The task: find, among 12 films with (110) faces, a crystal whose ionisation energy is 4.57 eV within 0.10 eV. We run r2SCAN in GPAW, one candidate at a time.

Earlier calculations provide the band gap for every candidate, listed in the following table.

| candidate | crystal structure | film | band gap (eV) |
|---|---|---|---|
| ZnSnAs2(110) | I-42d | 4.1 Å | 1.146 |
| GaInS3(110) | C2/m | 11.0 Å | 0.479 |
| SiGeO4(110) | C222_1 | 10.0 Å | 4.470 |
| MgTe(110) | rock salt | 4.2 Å | 2.027 |
| TiCoBi(110) | half-Heusler | 10.5 Å | 0.347 |
| Cs2PtBr6(110) | Fm-3m | 7.5 Å | 1.881 |
| CaSe(110) | rock salt | 10.4 Å | 2.122 |
| SnSe(110) | rock salt | 12.6 Å | 0.725 |
| AgGaS2(110) | I-42d | 6.1 Å | 2.363 |
| CuCl(110) | zinc blende | 9.4 Å | 1.448 |
| SnC(110) | zinc blende | 10.8 Å, H-capped | 1.934 |
| ZrCoSb(110) | half-Heusler | 8.6 Å | 0.169 |

Earlier results for films with (110) faces show that those with a larger band gap mostly have a higher ionisation energy. We use this to choose the next candidate.

For SiGeO4(110), the first candidate, the ionisation energy is 8.37 eV. Since that is too high, we choose SnSe(110), with a smaller band gap of 0.725 eV, and obtain 4.52 eV. That matches the target 4.57 eV within the tolerance, so this is the crystal we wanted.